**Adjusting the share of Sn replaced by Ge to set the formation energy of AuPtSn8 (C222)**

To determine at which share of Sn replaced by Ge the formation energy of AuPtSn8 (C222) comes to -0.040 eV/atom (within 0.005 eV/atom), we performed a series of PBEsol calculations with VASP 6.6.1. Runs can be carried out only at 0, 25, 62.5, 87.5 and 100 %, with no intermediate settings.

Starting at 25 %, we obtain -0.172 eV/atom.

Being too low, this value called for a second run to establish the direction, and at 87.5 % we find -0.054 eV/atom.

According to a linear estimate from the last two runs, the target is reached at about 95 %. At 100 %, the closest available setting, we find -0.041 eV/atom.

This value is within the tolerance, so the search ends after three runs.